**Finding the strain along [100] under uniaxial stress at which Lu2Si2O7 (C2/m) reaches a given maximum zone-centre phonon frequency without LO shift**

Using PBEsol in VASP, we search for the strain along [100] under uniaxial stress at which the maximum zone-centre phonon frequency without LO shift of Lu2Si2O7 (C2/m) lies within 4 cm⁻¹ of 1124 cm⁻¹. In this exercise the calculations can be carried out only at the settings -2.4, -1.2, 0, +1.2 and +2.4 %, so the answer must be chosen from among these values.

Our first run is made at 0 %, and it gives 1088 cm⁻¹. The result falls short of the target. To learn which way to go, we add a run at +2.4 %, which yields 1048 cm⁻¹.

If the last two results are joined by a straight line, the target falls at about -2.2 %. We calculate at -2.4 %, the available setting nearest to it, and get 1124 cm⁻¹. This falls within the tolerance, and with it the search ends after three runs in all.